On the choice of pressure that gives NaN3 (R-3m) a desired minimum direct gap

This section follows a search for the pressure that gives NaN3 (R-3m) a minimum direct gap of 5.67 eV, within 0.01 eV, the minimum direct gap being calculated with HSE06@PBE in GPAW. The crystal structures used here had been relaxed beforehand with r2SCAN. Runs are possible at no settings other than 0, 1.5, 3 and 6 GPa, so the question can be answered only to within the spacing of this set.

Starting at 0 GPa, one obtains 5.77 eV. The search began at an end of the available settings, where the result proved too high. With every remaining option on the opposite side, the natural next step was 1.5 GPa, and it produced 5.72 eV. On a linear estimate based on the last two runs the target lies at roughly 3.0 GPa. Of the settings available, 3 GPa comes closest, and there the result is 5.67 eV. This lies within the tolerance, and the search ends here.